**Dependence of the lattice parameter a of CoB (Pnma) on the pressure**

This section determines the pressure that brings the lattice parameter a of CoB (Pnma) to 5.102 Å, to within 0.003 Å, using r2SCAN as implemented in GPAW 26.7.0. Calculations are available only at the settings 0, 2.5, 5 and 10 GPa.

A first calculation at 0 GPa gives a value of 5.132 Å. It is established that pressure usually shortens the lattice parameters. Since the value so far is too high, the search moved to 5 GPa, where the calculation gave 5.100 Å. That result is within the tolerance, and the search is complete after two runs.